Which of 15 films that contain molybdenum has a density of states near the Fermi level of 0.58 states/eV per atom, within 0.02 states/eV per atom? Candidates are calculated one at a time with PBEsol in the unnamed plane-wave code. Earlier calculations give the mean nearest-neighbour distance of each candidate:

| candidate | crystal structure | film | mean nearest-neighbour distance (Å) |
|---|---|---|---|
| WMo2(001) | Fmmm | 6.6 Å | 2.654 |
| Ta3Mo9As4N8(10-10) | – | 7 Å, As at the surface | 2.201 |
| WMoN2(110) | Pmm2 | 9.1 Å | 2.092 |
| TaMoO4(100) | Cmmm | 10.4 Å | 1.960 |
| MoGeC2(11-20) | P3m1 | 8.0 Å | 1.937 |
| Fe2MoB4(001) | – | 12 Å, Fe at the surface | 1.933 |
| MoSiAs(001) | – | 8 Å, As at the surface | 2.608 |
| WMoSi3Ge(010) | Amm2 | 6.8 Å | 2.542 |
| W2MoSi6(100) | C2/m | 11.7 Å | 2.548 |
| TaWMo2(110) | Heusler | 4.5 Å | 2.580 |
| Ti2MoSi6(001) | C222 | 19.4 Å | 2.537 |
| Mo3S2O4(111) | – | 8 Å, S at the surface | 2.161 |
| MgMnMo2N4(11-20) | P-3m1 | 5.7 Å | 2.002 |
| Ta2Mo2CN(100) | I-4m2 | 4.3 Å | 2.096 |
| RuMo(11-20) | WC type | 4.1 Å | 2.516 |

Among films that contain molybdenum, earlier results show that a larger mean nearest-neighbour distance mostly goes with a higher density of states near the Fermi level. This guides the choice of candidates.

Run 1: MoSiAs(001), giving 0.71 states/eV per atom.

Since the value is too high, the next candidate is RuMo(11-20), whose mean nearest-neighbour distance is smaller (2.516 Å). Result: 1.32 states/eV per atom.

The step to RuMo(11-20) led away from the target, which shows that mean nearest-neighbour distance is only a rough guide. The search proceeds. Next, with a smaller mean nearest-neighbour distance: Fe2MoB4(001) (1.933 Å), giving 0.51 states/eV per atom.

The linear estimate from the last two results is a mean nearest-neighbour distance of about 1.983 Å. The closest candidate left is MgMnMo2N4(11-20), at 2.002 Å, which gives 0.57 states/eV per atom.

The crystal therefore meets the target 0.58 states/eV per atom, which completes the search.